Search over biaxial strain in the (110) plane for WSi2 (I4/mmm). Goal: density = 9.53 g/cm³ within 0.05 g/cm³. Runs: HSE12s, the unnamed code. Runs are available only at -3, -1.5, 0, +1.5 and +3 %.

Initial setting -1.5 %, result 10.25 g/cm³. Because stretching a crystal usually lowers its density, a value that is too high calls for a step toward 0 %. Run at 0 %: 10.00 g/cm³. A line through the last two results gives about +2.8 %. Nearest setting is +3 %, result 9.52 g/cm³. This is within the tolerance around the target of 9.53 g/cm³, so the search ends here after three runs.